The aim is to find, among 11 crystals of space group C2/c, one whose effective hole mass comes to 2.262 mₑ, within 0.100 mₑ. I ran r2SCAN in VASP 6.6.1 for one candidate at a time.

The table below lists the minimum direct gap of each candidate, taken from earlier calculations.

```
candidate  minimum direct gap (eV)
YSc2N3                        1.09
Sr3Si2As4                     1.23
Ta2O5                         3.79
Sr3Si2Sb4                     0.78
NaCdBO3                       2.70
Cd2As3I                       1.49
CaMgSi2O6                     5.93
NaMgGaO3                      3.04
MgTi2ZnO6                     4.08
NaAlSi2O6                     6.36
SiGe                          0.89
```

In my earlier results for crystals of space group C2/c, those with a larger minimum direct gap mostly also have a larger effective hole mass. I used this to guide the choice, but only within crystals of space group C2/c.

The search began with YSc2N3, which gave an effective hole mass of 0.362 mₑ. The result was below the target, so the next run was Ta2O5, with its larger minimum direct gap of 3.79 eV. It gave 3.910 mₑ. A straight line through the last two results puts the target at a minimum direct gap of about 2.54 eV. Of the candidates left, NaCdBO3 comes nearest with 2.70 eV, and it gave 1.604 mₑ. The last two results place the target at a minimum direct gap of about 3.01 eV on a straight line. Nearest among the remaining crystals is NaMgGaO3 (3.04 eV), which gave 2.311 mₑ. That matches the target of 2.262 mₑ within the tolerance, which makes this crystal the one sought. The search took four runs.